Goal: find the share of Si replaced by Ge at which the formation energy of TiSi2 (Fddd) reaches -0.407 eV/atom, within 0.005 eV/atom. We run PET-MAD-S 1.6 calculations in UPET 0.3.1. The only settings we can calculate are 0, 25, 50, 75 and 100 %.

At 50 % the calculation returns -0.441 eV/atom. Below target, direction unknown. Second run at 0 %: -0.526 eV/atom. From the last two runs a straight line gives roughly 70 %. We take 75 % as the nearest setting. Result: -0.416 eV/atom. The trend is right but the step too small. We push on to 100 % and obtain -0.404 eV/atom. That is within the tolerance. The search takes four runs in total. Between the runs, interpolation places exactly -0.407 eV/atom at roughly 93.8 %.